# Selecting one of the crystals of space group Ibam by its density

The search covers 8 crystals of space group Ibam. Target: a density of 4.57 g/cm³, within 0.07 g/cm³. Each run is one rev-vdW-DF2 calculation in Quantum ESPRESSO for one candidate. Known in advance: the mean atomic mass of each candidate. Here it is:

```
candidate  mean atomic mass (u)
GeS2                      45.58
BeCl2                     26.64
SnS2                      60.94
BeBr2                     56.27
GeTe                     100.11
GeSe                      75.80
BeI2                      87.60
SiTe2                     94.43
```

Earlier results for crystals of space group Ibam show that a higher mean atomic mass mostly goes with a higher density. This guides the choice. The search begins with BeCl2, which gives 2.02 g/cm³. Too low. We move to a higher mean atomic mass and pick BeI2, whose mean atomic mass is 87.60 u. This gives 4.27 g/cm³. A straight line through the last two results reaches the target at a mean atomic mass near 95.73 u. The closest candidate still left is SiTe2 (94.43 u), which gives 4.60 g/cm³. The result is within the tolerance of the target. We have found the crystal.